The question was what biaxial strain in the (100) plane brings the volume per atom of SnO2 (rutile) to 12.252 Å³, give or take 0.020 Å³. I searched for the answer with PBEsol in SIESTA. Runs are possible only at -3.6, -2.4, -1.2 and 0 %.

Starting at 0 %, I got a value of 12.468 Å³. The value so far was too high. Since stretching a crystal usually gives it more volume, I knew which side to go to, and the next run at -2.4 % gave 12.249 Å³. This is close enough to 12.252 Å³, and the search ended with that run.